### Search among crystals that contain zinc for a target formation energy

Which of 14 crystals that contain zinc has a formation energy of -1.07 eV/atom, within 0.04 eV/atom? The formation energy is calculated with PBEsol in the unnamed plane-wave code, one candidate at a time.

Each candidate has a mean nearest-neighbour distance from earlier calculations. These are listed below.

```
candidate,mean nearest-neighbour distance (Å)
Zn6TeSe5 (P3m1),2.4540
CaZn5CdNi5 (P3m1),2.5118
ZnCdTe2 (P-4m2),2.6833
MgScZn2 (Heusler),2.8118
ZnCdO2 (Cmmm),2.0141
ZnIn2 (fluorite),2.8163
Zn2AgAu (P4/mmm),2.7106
ZnHg3Te4 (P-43m),2.7109
MgZnAsF (P3m1),2.1498
Zn2CuAg (P4/mmm),2.5676
ZnAu3 (Cmmm),2.8108
Zn2AlAgSO3 (Cm),1.9531
Zn5Cd2Te6S (R3m),2.5990
MgZnTe2 (I-42d),2.6728
```

For crystals that contain zinc, earlier results link a larger mean nearest-neighbour distance to a higher formation energy in most cases. Candidates are chosen with this in mind. Run 1: ZnIn2, with a formation energy of 0.04 eV/atom. The value is too high. The candidate ZnCdO2 has a smaller mean nearest-neighbour distance, 2.0141 Å, and its result is -1.20 eV/atom. Linear estimate from the last two results: a mean nearest-neighbour distance of about 2.0982 Å. The closest remaining candidate is MgZnAsF, at 2.1498 Å. Result: -1.08 eV/atom. The search ends with this crystal.